Which of the point defects in crystals that contain phosphorus meets a target maximum gap near the Fermi level

The aim is to find, among 13 point defects in crystals that contain phosphorus, one with a maximum gap near the Fermi level of 0.34 eV, within 0.05 eV. Candidates are calculated one by one with PBE in VASP.

For each candidate, the distance to the site's neighbours from earlier calculations is as follows:

| candidate | crystal structure | defect | mean distance to neighbours (Å) |
|---|---|---|---|
| Al5GaAsP5 | Cm | 10% S | 2.4482 |
| Ga3InP4 | R3m | S-doped, cell of 32 atoms | 2.5015 |
| Ga8AsP7 | F-43m | 7.14% Si | 2.4043 |
| GaAlP2 | Cm | 8.33% Sn | 2.5930 |
| Al2Ga3As2P3 | Cm | S-doped, cell of 30 atoms | 2.4668 |
| InP | Imm2 | Se-doped, −1.2% biaxial strain in the (110) plane, cell of 32 atoms | 2.7433 |
| ZrP2O7 | Pa-3 | N-doped, cell of 40 atoms | 1.5989 |
| AlGa3P4 | P-4m2 | C-doped, cell of 32 atoms | 2.0470 |
| Al4SbAsP2 | R3m | Te-doped, cell of 32 atoms | 2.7073 |
| Al3GaP2N2 | Pm | Sb-doped, cell of 32 atoms | 2.5449 |
| Al2AsP | P-4m2 | Sn-doped, cell of 32 atoms | 2.6108 |
| GaP | wurtzite | Sn-doped, +0.75% biaxial strain in the (0001) plane, cell of 36 atoms | 2.5453 |
| Ga3In2P5 | Cm | 16.7% Pb | 2.7095 |

In earlier results for point defects in crystals that contain phosphorus, those with a larger distance to the site's neighbours mostly have a smaller maximum gap near the Fermi level. The choice of candidate follows this trend.

First calculated is C-doped AlGa3P4: 1.50 eV.

Above the target. Next is Al5GaAsP5 with 10% S, whose distance to the site's neighbours is larger at 2.4482 Å, giving 1.47 eV.

A larger distance to the site's neighbours should lower the result, so Ga3In2P5 with 16.7% Pb (2.7095 Å) follows and gives 0.33 eV.

The search ends here. This crystal meets the target of 0.34 eV.